The 10 crystals of space group P3m1 that contain arsenic considered here are calculated one at a time with HSE06@PBE in GPAW 26.7.0, until one gives a minimum direct gap of 0.8 eV within 0.1 eV. The crystal structures had previously been relaxed with r2SCAN.

The candidates and their known mean atomic masses are listed here.

```
candidate   mean atomic mass (u)
AlGaInAs3                   72.7
In3AsP2                     80.2
Ga3In3AsP5                  65.3
Al2GaAsP2                   43.4
Al2SbAs                     62.7
AlGa2As3                    65.2
AlGa2AsP2                   50.5
AlIn2AsP2                   65.6
Ga3AsP2                     57.7
Al3AsP2                     36.3
```

For crystals of space group P3m1 that contain arsenic, earlier calculations indicate that the minimum direct gap is mostly smaller where the mean atomic mass is higher. The selection of candidates follows this trend.

The first calculation, for AlIn2AsP2, yields 1.3 eV.

The value lies above the target, so AlGaInAs3, whose mean atomic mass of 72.7 u is higher, is calculated next, giving 0.9 eV.

As the value meets the target of 0.8 eV within the tolerance, the search ends with this crystal.